### Selecting from crystals that contain titanium by Debye temperature

Among 14 crystals that contain titanium, we seek one with a Debye temperature of 519.4 K (within 10.0 K). Candidates are calculated singly, with SevenNet-l3i5 in SevenNet, until one meets this.

The table below lists the mean nearest-neighbour distance of each candidate, taken from earlier calculations.

| candidate | structure | mean nearest-neighbour distance (Å) |
|---|---|---|
| Ti3MoN2 | Imm2 | 2.059 |
| Hf2TiC3 | Immm | 2.249 |
| TiSi2SnO8 | I-4m2 | 1.710 |
| BaSrTiSnO6 | I-4 | 2.154 |
| Ba2ZrTiO6 | P4/mmm | 2.209 |
| Ti2Al3 | R-3m | 2.790 |
| ZrHf2TiN4 | P4mm | 2.197 |
| Ti2VWSi4 | Pmm2 | 2.566 |
| TiMoC | R3m | 2.103 |
| TiNbAlC | P-6m2 | 2.326 |
| Ti3CN2 | C2/m | 2.131 |
| TiTaW2Si4 | Pmm2 | 2.586 |
| Ti3VMn4B4 | Amm2 | 2.175 |
| TiRh7 | Fm-3m | 2.724 |

For crystals that contain titanium, previous results indicate that the Debye temperature is mostly lower where the mean nearest-neighbour distance is larger. The search makes use of this when choosing the next crystal. Starting with TiTaW2Si4, we obtain a Debye temperature of 316.0 K. That is too low, so the next candidate is a crystal with a smaller mean nearest-neighbour distance: ZrHf2TiN4, whose mean nearest-neighbour distance is 2.197 Å. It gives 517.1 K. That matches the target, 519.4 K, and the search ends here.